Which of 11 crystals that contain nitrogen has a bulk modulus of 231.25 GPa, within 8.00 GPa? I calculated the bulk modulus with PBE in the unnamed code, one candidate at a time.

The following table shows, for every candidate, the volume per atom known from earlier calculations.

\begin{tabular}{lrr}
\hline
candidate & structure & volume per atom (Å³) \\
\hline
Hf2Mo5N7 & C2/m & 10.88 \\
YSc4GaN6 & C2 & 11.84 \\
Sr2SiN2Cl2 & C2/m & 23.23 \\
HfNbN2 & P-6m2 & 11.23 \\
YAl2N3 & P-3m1 & 10.53 \\
Zr2CN & P4/mmm & 12.58 \\
GaN & P6\_3/mmc & 11.69 \\
Sc4AlGaN6 & C2 & 10.74 \\
NbMoN2 & R-3m & 10.49 \\
YSc4N5 & I4/mmm & 12.21 \\
Ga6As3PN2 & P31m & 18.74 \\
\hline
\end{tabular}

For crystals that contain nitrogen, earlier results indicate that a larger volume per atom mostly goes with a smaller value of bulk modulus, and I chose the candidates with this in mind.

I started with HfNbN2, which gives 282.06 GPa. Since the result is too high, the next candidate has a larger volume per atom. I chose Zr2CN (12.58 Å³), which gives 237.81 GPa. I therefore take this crystal as the answer to the search, after two runs in total.